To find the strain along [001] under uniaxial stress that gives WB (Cmcm) a volume per atom of 10.572 Å³ within 0.006 Å³, I ran a series of PBE calculations with VASP 6.6.1. Only a fixed set of settings could be run, namely -1.5, -0.75, 0, +0.75 and +1.5 %.

A first run at -0.75 % resulted in 10.481 Å³. The last result was too low, and because stretching a crystal usually gives it more volume, the following run used 0 %. It returned 10.510 Å³. From a straight line through the previous two runs, I estimated about +1.60 %. The nearest setting available was +1.5 %, where the value came out as 10.573 Å³. The result meets the target of 10.572 Å³ within the tolerance, which ended the search after three runs.